We look for the biaxial strain in the (001) plane that brings the volume per atom of Sr2HfTiO6 (Fm-3m) to 13.58 Å³, within 0.02 Å³, using PBE calculations in GPAW 26.7.0. Only the settings 0, +0.8, +1.6 and +2.4 % are available for calculation.

Starting at +2.4 %, we get 13.73 Å³. So far the result is too high, and physics points the way: stretching a crystal usually gives it more volume. The search therefore tries +0.8 % and obtains 13.41 Å³. A linear estimate places the target around +1.65 %. We take the nearest setting, +1.6 %, and obtain 13.57 Å³. That is within the tolerance, so the search stops here.